Determination of the strain along [001] under uniaxial stress at which Ga2Te5 (I4/m) attains a specified uniaxial stress

The uniaxial stress of Ga2Te5 (I4/m) is to be brought to 0.7 GPa, within 0.1 GPa, by adjusting the strain along [001] under uniaxial stress. Each run is an r2SCAN calculation in the unnamed code. The available runs are limited to the settings -2.4, -1.2, +1.2 and +2.4 %.

The first calculation, at +2.4 %, yields 1.4 GPa. The last value was too high, and more stretching needs more tensile stress. Accordingly, +1.2 % is tried next and yields 0.7 GPa. The result meets the target within the tolerance, and the search stops here, after two runs.